Exercise: at which strain along [001] under uniaxial stress does the band gap of AlInAsP (Pmm2) reach 1.013 eV, within 0.009 eV? We answer this with calculations using WC+SOC in GPAW. All structures were first relaxed. This was done with PBEsol. The allowed settings are -1.5, 0, +1.5 and +3 %. We cannot run a calculation at any other setting.

The first setting is +1.5 %. The value there is 0.898 eV. Too low. With one point we cannot tell which way to move. So we try +3 %. The result is 0.827 eV. Draw a straight line through the last two results. It meets the target near -0.9 %. We run at -1.5 %, the closest setting. The result is 1.017 eV. The target of 1.013 eV is reached within the tolerance. The search ends after three runs.